## Searching crystals of space group Cm that contain nitrogen for a chosen density of states near the Fermi level

The task: find, among 10 crystals of space group Cm that contain nitrogen, a crystal whose density of states near the Fermi level comes within 0.01 states/eV per atom of 0.09 states/eV per atom. VASP computes one candidate after the other with r2SCAN. Earlier work has calculated the volume per atom for all candidates. The table lists them.

| candidate | volume per atom (Å³) |
|---|---|
| Al4AsN3 | 12.99 |
| Al2GaSbN2 | 14.77 |
| W3Mo2N5 | 10.21 |
| Ta3NbN5 | 11.24 |
| TaNb3VN5 | 10.43 |
| ZrHfCN | 12.27 |
| In4AsN3 | 18.38 |
| HfTiCN | 11.00 |
| Ga4AsN3 | 13.92 |
| Ti3CrCN3 | 9.51 |

Among crystals of space group Cm that contain nitrogen, a larger volume per atom mostly goes with a lower density of states near the Fermi level, according to earlier results. The search uses this to pick its next candidate.

First up is W3Mo2N5, yielding 0.50 states/eV per atom. To bring the value down, we try In4AsN3, with a volume per atom of 18.38 Å³, which is larger. It returns 0.09 states/eV per atom. With that, the search finds its crystal and ends.